Goal: find the share of Ti replaced by V at which the mean nearest-neighbour distance of TiO2 (Pbca) is 1.7894 Å, give or take 0.0030 Å. The calculations are done with r2SCAN in the unnamed code. The available settings are 0, 37.5, 50, 87.5 and 100 %, and no others can be run.

We start at 87.5 % and get 1.7971 Å. The value is too high, but one run does not show the direction. We try 50 % next and get 1.8250 Å. From a straight line through the last two points, the target should be at roughly 98 %. At 100 %, the nearest setting, we get 1.7902 Å. This falls inside the tolerance, so the search is finished.